## The static permittivity of Zr2SiGeO8 (I-4m2) as the biaxial strain in the (110) plane is varied

Using the unnamed code and r2SCAN, we look for the biaxial strain in the (110) plane at which the calculated static permittivity of Zr2SiGeO8 (I-4m2) equals 13.4, allowing a deviation of 0.1. The calculations in this exercise can only be run at the following settings: -1, 0, +1 and +2 %.

A first run at +1 % gives a value of 14.4.

Because the result is too high and a single run says nothing about the direction, we add a run at -1 %. The result is 13.4. This lies within the tolerance of the target, so the search ends here.